### Finding the biaxial strain in the (110) plane that gives ZnGeP2 (I-42d) a chosen strain normal to the plane

Let me now determine at which biaxial strain in the (110) plane the strain normal to the plane of ZnGeP2 (I-42d) equals −0.916 % to within 0.100 %. I calculate it with SevenNet-0, running SevenNet. Keep in mind that the only settings I am able to compute are -1, -0.5, +0.5 and +1 %.

The first run, at −1 %, gives 1.016 %.
I have a value that is too high. Because a crystal that is stretched in a plane usually gets thinner across it, the next setting to try is −0.5 %, and it yields 0.504 %.
A straight line through the last two runs reaches the target at about +0.89 %. The nearest setting available is +1 %, which gives −0.951 %.
This is near enough to −0.916 %, and the search is finished.